# Setting the minimum direct gap of Mo4Te7Se (Pm) by adjusting the biaxial strain in the (001) plane

To find the biaxial strain in the (001) plane at which the minimum direct gap of Mo4Te7Se (Pm) comes to 1.21 eV (within 0.01 eV), I ran HSE06@PBE calculations in GPAW 26.7.0. Before these runs, all structures were relaxed with rev-vdW-DF2. Runs were only possible at -2.4, -1.6, -0.8 and 0 %, so the answer is limited to those points.

A first run at 0 % yields 1.26 eV.

With the first run at the end of the range already too high, the search could only move one way. Running -1.6 % gave 1.21 eV. Close enough: the result is within tolerance, and two runs were needed in total.